**Finding the share of N replaced by As that gives InN (zinc blende) a chosen shear modulus**

The task is to find the share of N replaced by As at which the shear modulus of InN (zinc blende) reaches 26 GPa, within 1 GPa. Calculations with PET-OMAD-S in UPET 0.3.1 answer it. The search is limited to 0, 25, 50, 75 and 100 %. Runs cannot be made at any other setting.

At 0 %, the first calculation gives 52 GPa.

Run one sat at the edge of the available settings. It came out too high. The remaining candidates all lie on one side. Next is 50 %. Its value is 33 GPa.

The last two runs define a straight line. It meets the target near 68 %. The run is made at 75 %, the nearest setting, and gives 29 GPa.

A straight line through the last two runs reaches the target at about 94 %. The nearest available setting is 100 %. It gives 26 GPa.

The target is met. The search ends here, after four runs.